## Search for a given band gap among crystals that contain gallium

Calculations with PBE+D3 in Quantum ESPRESSO, done one candidate at a time, are used to find which of 13 crystals that contain gallium has a band gap of 0.52 eV within 0.05 eV. The geometries used here come from an earlier relaxation with PBE+D3(BJ).

The mean atomic mass of each candidate is already known:

```
candidate          mean atomic mass (u)
Ga3InSe3S (P3m1)                  74.12
Ga2SeS (P-6m2)                    62.62
Ga2TeSe (P-3m1)                   86.50
GaBiCS (R3m)                      80.69
GaSe (P-6m2)                      74.35
Al2GaBN4 (Cm)                     23.82
AlGa2B3Sb6 (P3m1)                 77.45
GaIn5Bi5As (Pmm2)                146.97
GaTlTeSe (P-6m2)                 120.17
AlGa2B3P6 (P3m1)                  32.06
Ga2In2SeS3 (P3m1)                 68.03
GaInSe2 (R3m)                     85.62
Ga3InSe2S2 (P3m1)                 68.26
```

Among crystals that contain gallium, a higher mean atomic mass has mostly gone with a smaller band gap in earlier results, and the search uses this to choose.

The first candidate is AlGa2B3Sb6, with a band gap of 0.00 eV.

The value is below the target. A candidate with a lower mean atomic mass, Ga2SeS at 62.62 u, gives 1.03 eV.

The last two points, taken on a straight line, suggest a mean atomic mass of about 69.96 u. The best remaining match is Ga3InSe2S2, with 68.26 u, and its result is 0.94 eV.

Too high a value calls for a higher mean atomic mass. The candidate GaSe, with 74.35 u, is calculated next and gives 0.78 eV.

After four runs, the search ends without a match. The guiding rule and the values obtained place the mean atomic mass of the wanted crystal between 74.35 u and 77.45 u, yet no candidate left untried has a value in this interval. Closest was GaSe, with 0.78 eV.